# Finding a wanted band gap among crystals that contain iodine

Using PBE0 in PySCF, I calculate the band gap of one candidate at a time until one of 11 crystals that contain iodine reaches 5.62 eV, within 0.10 eV. Before these calculations, I relaxed the crystal structures with PBEsol.

The following list shows the mean atomic mass of all candidates, which is available before the search begins.

```
candidate	mean atomic mass (u)
NaI (rock salt)	75
LiI (rock salt)	67
TlPbI2Cl (P4/mmm)	140
CsSnI2Cl (Pmmm)	108
AgI (wurtzite)	117
Ag2ICl (P3m1)	95
Ca2AsI (P3m1)	70
Ca2PI (P3m1)	60
SrCaAsI (Pmm2)	82
Li2ICl (P3m1)	44
TlI (CsCl type)	166
```

For crystals that contain iodine, earlier results suggest that the band gap is mostly smaller where the mean atomic mass is higher. I let this guide the search.

For SrCaAsI, the first crystal I calculate, the result is 2.04 eV. Too low, so the next candidate should have a lower mean atomic mass. I pick Li2ICl, with 44 u, which gives 5.57 eV. That matches the target of 5.62 eV, and I stop after two runs.